We ask at which pressure the density of Hf3Pt (P6_3/mmc) reaches 16.040 g/cm³, within 0.050 g/cm³, and answer this with calculations using PBEsol in GPAW. Only the settings 0, 2.5, 5 and 10 GPa enter the calculations, so the answer must come from among them.

We begin at 0 GPa and obtain 15.751 g/cm³. The search now has a value that is too low. Because pressure raises the density, it turns to 5 GPa, and this run produces 16.254 g/cm³. From the last two runs, a linear estimate gives about 2.9 GPa. The nearest setting we can use is 2.5 GPa, which yields 16.010 g/cm³. This is within the tolerance of the target value, so the search ends.